Target for InAgO2 (R-3m): a density of 7.296 g/cm³, within 0.008 g/cm³. I vary the strain along [1-100] under uniaxial stress and calculate each setting with PBEsol in VASP. Runs are possible at -2.4, -1.2, 0, +1.2 and +2.4 % only, so I have to work with those points.

The first setting I try is −1.2 %. Result: 7.255 g/cm³. Stretching a crystal usually lowers its density. With the current value too low, that points me to −2.4 %, and the run there gives 7.295 g/cm³. That is within the tolerance, so I stop here after two runs.